### Screening of crystals that contain aluminium for a given minimum direct gap

Which of 11 crystals that contain aluminium reaches a minimum direct gap of 1.3 eV, within 0.2 eV? We answer by computing candidates in turn with DD-r2SCANH in VASP. Before computing these properties, we relaxed each structure with r2SCAN. We list the candidates together with their known mean atomic masses.

```
candidate      structure  mean atomic mass (u)
Mg2AlCuS4          I-42m                  33.4
Al2InP3            I-4m2                  43.6
AlIn4As2P3           R3m                  72.9
LaLuAl2O6         P4/mmm                  46.4
ZrAlAu      half-Heusler                 105.1
TiAlAu      half-Heusler                  90.6
Al2CO              P-4m2                  20.5
Al4C3               R-3m                  20.6
Al2CO              I-42d                  20.5
Mg2AlCuSe4         I-42m                  56.9
LaAl2BiO6         P4/mmm                  49.8
```

Earlier results for crystals that contain aluminium show that a higher mean atomic mass mostly goes with a smaller minimum direct gap. This trend guides the choice of candidates.

The search begins with LaLuAl2O6. Its minimum direct gap is 6.0 eV.

The value lies above the target, so we move to a higher mean atomic mass. ZrAlAu has 105.1 u and gives 0.9 eV.

A straight line through the last two results puts the target at a mean atomic mass of about 100.5 u. Among the remaining candidates, TiAlAu comes nearest, at 90.6 u. It gives 1.2 eV.

The target, 1.3 eV, is thus met by this crystal. In total the search took three runs.